**Biaxial strain in the (0001) plane needed to reach a target strain normal to the plane in WN (WC type)**

The task is to find the biaxial strain in the (0001) plane at which WN (WC type) has a strain normal to the plane of 1.2 %, to within 0.2 %. The calculations use PET-MAD-S 1.6 in UPET. Keep in mind that runs exist only for -3, -1.5, +1.5 and +3 %, so the answer must be one of these settings.

The first run, at +3 %, gives -2.3 %. Because a crystal that is stretched in a plane usually gets thinner across it, a result that is too low tells us which side to search on. The next run uses +1.5 % and gives -1.2 %. Drawing a straight line through the last two points gives about -1.8 % for the target. The nearest setting we can use is -1.5 %. It gives 1.1 %. Since this lies within the tolerance, the search is finished.